Among 9 crystals of space group Cm, we looked for one with a density of 5.879 g/cm³, within 0.100 g/cm³. The density was calculated with MACE-MPA-0+D3(BJ) in MACE 0.3.16, candidate by candidate. For each candidate, the mean atomic mass was known in advance. The table gives it.

| candidate | mean atomic mass (u) |
|---|---|
| Ti3GeO8 | 29 |
| Ga6SbAsP4 | 62 |
| BiSb3Te3S3 | 105 |
| Al2SbP | 52 |
| Al6SbAsP4 | 40 |
| In6SbAsP4 | 84 |
| Ta2O5 | 63 |
| Al2GaAs2P | 51 |
| Al3In3As2P4 | 58 |

We relied on a trend seen in crystals of space group Cm. Where the mean atomic mass was higher, the density was mostly higher too. The next candidate was picked on that basis.

1. We started with Al2GaAs2P. It gave 3.850 g/cm³.
2. The result was below the target. We chose In6SbAsP4, whose mean atomic mass was higher at 84 u. It gave 5.078 g/cm³.
3. That was too low. So a crystal with a higher mean atomic mass came next: BiSb3Te3S3, with 105 u. It gave 6.215 g/cm³.

The search ended without a match. The results so far and the search rule put the wanted mean atomic mass between 84 u and 105 u. No untried candidate lay in that range. The closest result was that of BiSb3Te3S3, at 6.215 g/cm³.